Finding the right share of Se replaced by S for the lattice parameter c of Cd5PbTeSe5 (Cm)

The question was at which share of Se replaced by S the lattice parameter c of Cd5PbTeSe5 (Cm) reaches 12.168 Å, to within 0.020 Å. I've tried to answer it with PBEsol calculations in VASP. We can run at 0, 40, 60, 80 and 100 %, but not at anything in between or beyond those.

The first run, at 60 %, gave 12.250 Å. That is above the target. To see which way the value moves, a second run was needed, and at 80 % it gave 12.231 Å. That was the right direction but not far enough. Continuing to 100 % gave 12.156 Å. That falls within the tolerance, so no further runs were needed.